Take 9 crystals of four elements. We look for a longitudinal speed of sound of 6.70 km/s, with a tolerance of 0.07 km/s. We calculate one crystal after another with PBE+D3(BJ) in SIESTA 5.4.2.

Here is the mean nearest-neighbour distance of each candidate. We know these from earlier calculations.

```
candidate     structure  mean nearest-neighbour distance (Å)
RbLuAsI             R3m                                 3.03
GaInAsN      I2_12_12_1                                 2.21
MgZn3Te2S2         P3m1                                 2.49
AlGaIn2O6         P-6m2                                 1.98
CsSnI2Cl           Pmmm                                 3.19
AlGa2In2Sb5        Imm2                                 2.71
ZnCdHgSe3          P3m1                                 2.58
ZnIn4HgS8         F-43m                                 2.51
ZnCdHgS3           P3m1                                 2.45
```

Earlier results give us a hint for crystals of four elements. Those with a larger mean nearest-neighbour distance mostly have a lower longitudinal speed of sound. We let this guide the choice.

We calculate GaInAsN first and get 4.82 km/s. The value is below the target. Next comes a crystal with a smaller mean nearest-neighbour distance: AlGaIn2O6, at 1.98 Å. Its result is 6.75 km/s. That result falls inside the tolerance. The search ends here with this crystal, after two runs.